## Screening crystals of space group Pm for a target minimum direct gap

We searched among 12 crystals of space group Pm for one with a minimum direct gap of 0.34 eV, within 0.06 eV, calculating the minimum direct gap with PBEsol in VASP for one candidate at a time. The following table gives, for each candidate, the volume per atom known from earlier calculations.

```
candidate    volume per atom (Å³)
ZrHfGeSnO8                   11.7
Mg3CdHgSe4S                  26.4
Be7HgTe8                     23.5
Al2Ga4SbP5                   21.5
Pb6Te2Se3S                   29.5
AlGaSbP                      24.2
AlIn3As3P                    26.0
Al3As3N8                     11.8
K2S2ClO4F                    20.2
Al8SbAs7                     23.6
Be3CdO4                       9.5
MgZn5Se3S3                   21.3
```

Earlier results for crystals of space group Pm show that those with a larger volume per atom mostly have a smaller minimum direct gap, and this trend guided the choice among the candidates.

The first candidate, ZrHfGeSnO8, gives a minimum direct gap of 2.04 eV.

As the value lies above the target, the search continued with Pb6Te2Se3S, which has a larger volume per atom of 29.5 Å³ and gives 0.32 eV.

Its value matches the target of 0.34 eV within the tolerance, so this is the crystal that was sought.